Among 11 crystals of space group Cmcm that contain oxygen, one is sought whose net spin moment per atom equals 0.19 μB within 0.03 μB. The candidates are calculated one after the other with PBEsol in Quantum ESPRESSO 7.5. The table below lists the mean nearest-neighbour distance of each candidate, as obtained in earlier calculations.

```
candidate  mean nearest-neighbour distance (Å)
CaRhO3                                    2.05
LiVMnO4                                   1.80
VCrO4                                     1.75
MnSO4                                     1.58
CaIrO3                                    2.06
MnSeO4                                    1.73
VMnCuO4                                   1.82
FePO4                                     1.60
TiFeO3                                    1.99
LiVFeO4                                   1.79
Mn2O3                                     1.90
```

The choice is guided by earlier results for crystals of space group Cmcm that contain oxygen: where the mean nearest-neighbour distance is larger, the net spin moment per atom mostly takes a smaller value.

The search begins with MnSeO4. Its net spin moment per atom is calculated to be 0.83 μB.

The result lies above the target. The next choice is therefore TiFeO3, whose mean nearest-neighbour distance of 1.99 Å is larger. Its result is 0.80 μB.

As the value exceeds the target, the next candidate should have a larger mean nearest-neighbour distance. This is CaIrO3, at 2.06 Å, which gives 0.11 μB.

A straight line through the last two results puts the target at a mean nearest-neighbour distance of about 2.05 Å. Of the crystals left, CaRhO3 comes nearest, with 2.05 Å. It gives 0.19 μB.

The result matches the target of 0.19 μB within the tolerance, so this crystal is the one looked for, found after four runs.